To find which of 14 sheets that contain bromine reached an ionisation energy of 5.853 eV, within 0.100 eV, candidates were calculated singly with PBE+D3(BJ) in VASP 6.6.1. For each candidate, the band gap was known from previous calculations. These values are collected in the following table.

```json
[
  {"candidate": "Nb3Br8", "form": "2 layers", "band gap (eV)": 0.234},
  {"candidate": "GaSBr", "form": "2 layers", "band gap (eV)": 1.439},
  {"candidate": "Cd3HgBr3Cl5", "form": "single layer", "band gap (eV)": 2.698},
  {"candidate": "Bi2BrClO2", "form": "single layer", "band gap (eV)": 2.595},
  {"candidate": "ZrBrN", "form": "parallel, Br over Zr", "band gap (eV)": 1.561},
  {"candidate": "NiBr2", "form": "turned 180°, Br over Br", "band gap (eV)": 0.694},
  {"candidate": "Mg2Br3Cl", "form": "single layer", "band gap (eV)": 4.916},
  {"candidate": "InBr3", "form": "2 layers", "band gap (eV)": 2.701},
  {"candidate": "MgGeBr6", "form": "2 layers", "band gap (eV)": 1.504},
  {"candidate": "MgZnBr4", "form": "3 layers", "band gap (eV)": 3.417},
  {"candidate": "SbBr3", "form": "3 layers", "band gap (eV)": 2.365},
  {"candidate": "CrBr2", "form": "4 layers", "band gap (eV)": 0.241},
  {"candidate": "ZnCdBr4", "form": "2 layers", "band gap (eV)": 3.111},
  {"candidate": "NbInP2Br2", "form": "single layer", "band gap (eV)": 0.422}
]
```

This rule held for sheets that contain bromine in earlier results: those with a larger band gap mostly had a higher ionisation energy. It shaped the order of the search.

1. ZnCdBr4 was calculated first. Its ionisation energy came to 7.039 eV.
2. With the result too high, the next pick was GaSBr, whose band gap was smaller at 1.439 eV. It gave 6.374 eV.
3. The value was too high, pointing to a smaller band gap. The next candidate, NiBr2 with 0.694 eV, gave 5.901 eV.

This was the crystal in question, since its value lay within the tolerance of the target.